Search over biaxial strain in the (001) plane for the band gap of HfO2 (P4_2/nmc)

The biaxial strain in the (001) plane at which HfO2 (P4_2/nmc) has a band gap of 4.496 eV (tolerance 0.005 eV) is determined from a series of LDA calculations with GPAW. Structures: relaxed with PBEsol prior to the calculations reported here. Calculations are available only at -3, -2, -1 and 0 %.

Run 1: −3 %, result 4.393 eV. Run 1 was placed at a boundary setting and returned a value below the target. All remaining candidates lie on one side of it. The next run, at −2 %, returned 4.435 eV.

A straight line through the last two runs reaches the target at about −0.5 %. The nearest available setting is −1 %, which gives 4.469 eV. A straight line through the last two results puts the target near −0.2 %. At 0 %, the nearest setting available, the value is 4.495 eV. This is within the tolerance of the target, and the search ends.

Complete list of runs, in order of execution:

\begin{tabular}{lr}
\hline
strain (\%) & band gap (eV) \\
\hline
-3 & 4.393 \\
-2 & 4.435 \\
-1 & 4.469 \\
0 & 4.495 \\
\hline
\end{tabular}